# The lattice parameter a of crystals with the zinc-blende structure: looking for a target value

The target is a lattice parameter a of 5.723 Å, within 0.070 Å, among 9 crystals with the zinc-blende structure. Calculations with MACE-MPA-0 in MACE were done for one candidate at a time.

The mean atomic mass was already available for all the candidates and is listed below.

| candidate | mean atomic mass (u) |
|---|---|
| AgTe | 118 |
| GaP | 50 |
| AlN | 20 |
| GeSn | 96 |
| GaBi | 139 |
| MgS | 28 |
| GaAs | 72 |
| GaN | 42 |
| GaSb | 96 |

For crystals with the zinc-blende structure, earlier results suggest that a higher mean atomic mass usually goes with a larger lattice parameter a. This trend helped to decide which candidate to try next.

The calculation for GaSb, the first candidate, gives 6.203 Å. Since the result is too high, I moved to GaAs, whose mean atomic mass is lower at 72 u, and this gives 5.739 Å. This is within the tolerance, so this crystal is the one that was being looked for.